# Co7NiSi8 (R3): strain normal to the plane as controlled by biaxial strain in the (0001) plane

The question addressed here is what biaxial strain in the (0001) plane gives Co7NiSi8 (R3) a strain normal to the plane of -1.0 %, to within 0.1 %. Each step is a calculation with PBEsol, carried out in VASP 6.6.1. The available settings are limited to -1.5, -0.75, +0.75 and +1.5 %.

Run 1 is at -1.5 % and gives 1.2 %.
It is known that a crystal that is stretched in a plane usually gets thinner across it. As the value at this point was too high, -0.75 % was chosen next and returned 0.6 %.
A straight line through the last two runs reaches the target at about +1.25 %. The nearest available setting is +1.5 %, which gives -1.1 %.
The value is accepted, being within the tolerance, and the search ends.